The goal is the biaxial strain in the (100) plane at which Al3Cu3AgPt5 (P2/m) has a density of 13.191 g/cm³, to within 0.030 g/cm³. Each run uses MACE-MPA-0 in MACE 0.3.16. Only -3, -2, -1 and 0 % are open to calculation.

Start at 0 %. This gives 13.131 g/cm³. The value so far is too low. Since stretching a crystal usually lowers its density, the next setting is −1 %. It gives 13.262 g/cm³. Between −1 % and 0 % there is no further setting to try. Their results enclose 13.191 g/cm³ but lie outside the tolerance. 0 % comes closest, with 13.131 g/cm³. Interpolating gives roughly −0.5 %.